Which of 15 crystals that contain strontium has a formation energy of −0.47 eV/atom, within 0.10 eV/atom? We calculate the formation energy with PBE in CP2K, one candidate at a time. For each candidate, the mean nearest-neighbour distance is already known from earlier calculations:

```
candidate           mean nearest-neighbour distance (Å)
Sr3HfVO7 (I4mm)                                    2.14
BaSrPb2O6 (Imm2)                                   2.29
K2Ba3Sr2Ca (R3m)                                   4.20
BaSrHfSnO6 (Pmmm)                                  2.25
Sr4Sb2O (I4/mmm)                                   2.88
Sr2ZrSnO6 (I4/m)                                   2.21
SrNiPt (Imma)                                      2.84
Sr2IrS2O2 (I4/mmm)                                 2.38
Sr6TeCN2 (P4/mmm)                                  2.76
SrGe2 (P6/mmm)                                     2.91
Sr3HfMoO7 (I4mm)                                   2.18
Sr3MgPtO6 (R-3c)                                   2.19
Sr2ZrTiO6 (I4/m)                                   2.13
BaSr2Ti3O9 (Cmmm)                                  2.14
SrSnO2 (R3m)                                       2.25
```

To choose among the candidates, the search uses what earlier results show for crystals that contain strontium, namely that a larger mean nearest-neighbour distance mostly comes with a higher formation energy. We begin with Sr2IrS2O2 and obtain −1.54 eV/atom. A larger mean nearest-neighbour distance should raise the value, so we try SrGe2 (2.91 Å) and find −0.42 eV/atom. The crystal thus fulfils the condition, and the search ends after two runs.